For BaSrHf2O6 (P4/mmm), the biaxial strain in the (001) plane is sought at which the density equals 8.20 g/cm³ to within 0.04 g/cm³. The calculations employ r2SCAN+rVV10 and were run in VASP. Only the settings -3, -1.5, 0, +1.5 and +3 % are open to calculation in the present work.

The initial run was made at 0 % and produced 8.02 g/cm³. It is established that stretching a crystal usually lowers its density. Given that the value so far is too low, the next setting to examine is -3 %, and its result is 8.40 g/cm³. A linear estimate from the last two results places the target at about -1.4 %. The run was made at -1.5 %, the closest setting available, and yielded 8.21 g/cm³. This value agrees with the target of 8.20 g/cm³ within the tolerance, and the search ends here.